Calculations with r2SCAN in VASP 6.6.1 are used to find the biaxial strain in the (110) plane at which Au2Pb (cubic Laves) has a volume per atom of 22.1 Å³, within 0.1 Å³. Runs are available only at the following settings: 0, +1.2, +2.4 and +3.6 %.

A first calculation at 0 % gives 21.7 Å³.

It is known that stretching a crystal usually gives it more volume. As the value so far is too low, +1.2 % is the appropriate next setting. It yields 21.9 Å³.

From the last two runs, a linear estimate places the target at about +2.4 %. At +2.4 %, the nearest setting available, the result is 22.1 Å³.

That lies within the tolerance, which ends the search.